The task was to find a crystal with an effective electron mass of 0.91 mₑ, within 0.03 mₑ, among 12 crystals that contain aluminium. Calculations used WC in FLEUR MaX-R8.1, one crystal after another. Before these calculations, the structures were relaxed with PBEsol. Earlier calculations gave the band gap of each candidate. The table lists them.

| candidate | band gap (eV) |
|---|---|
| AlInO3 (C2/m) | 2.469 |
| Y2AlGaO6 (R-3) | 4.982 |
| YScAl2N4 (P4/mmm) | 0.388 |
| AlBP2 (P3m1) | 0.300 |
| Sc2AlN3 (Imm2) | 2.304 |
| Al3Sb2As (P3m1) | 0.377 |
| Al3InAs2P2 (Pmm2) | 1.044 |
| NaAlTe2 (I4/mcm) | 1.242 |
| AlGaIn2P4 (P-42m) | 1.169 |
| Sc4AlInN6 (Cm) | 0.787 |
| YAl2InN4 (C2/m) | 1.909 |
| AlAs (zinc blende) | 1.348 |

We relied on a trend seen in crystals that contain aluminium. Where the band gap was larger, the effective electron mass was mostly larger too. The next candidate was picked on that basis.

We started with NaAlTe2. It gave 0.28 mₑ. Too low. The next candidate needed a larger band gap. Sc2AlN3 had 2.304 eV and gave 0.92 mₑ. Sc2AlN3 met the target with 0.92 mₑ. We stopped after two runs.